### Selecting from crystals that contain mercury by effective hole mass

The question was which of 13 crystals that contain mercury had an effective hole mass of 0.177 mₑ, within 0.020 mₑ. The effective hole mass was calculated for one candidate at a time with PBE in the unnamed plane-wave code. The band gap of each candidate was already known from earlier calculations and is listed below.

```
candidate,band gap (eV)
Mg3CdHgSe5 (Imm2),1.118
Mg3ZnHg2S6 (P3m1),1.000
GaInHgTe4 (I-4),0.609
Zn3Cd4HgSe8 (Cm),0.429
Mg3ZnHg2Te6 (P3m1),0.449
SrHgO2 (Pnma),0.488
Mg3Zn2HgSe2S4 (Cm),1.269
Zn5HgSe2S4 (Cm),0.810
MgZn4HgSe2S4 (Cm),0.969
ZnHgSiSe4 (I-4),1.175
MgZn3Cd2Hg2Se8 (Cm),0.417
Mg3ZnHg2Se6 (P3m1),0.456
Mg5HgSe2S4 (Cm),1.557
```

Previous results for crystals that contain mercury indicated that the band gap and the effective hole mass mostly rose together, with a larger band gap usually meaning a larger effective hole mass. This informed the selection.

Starting with Zn3Cd4HgSe8, the effective hole mass was found to be 0.129 mₑ.

Since the result was too low, the next candidate was chosen with a larger band gap. This was SrHgO2 (0.488 eV), which gave 0.552 mₑ.

As the result lay above the target, Mg3ZnHg2Te6 was taken next for its smaller band gap of 0.449 eV, and it gave 0.186 mₑ.

The search therefore ended with this crystal, which came within the tolerance of the target.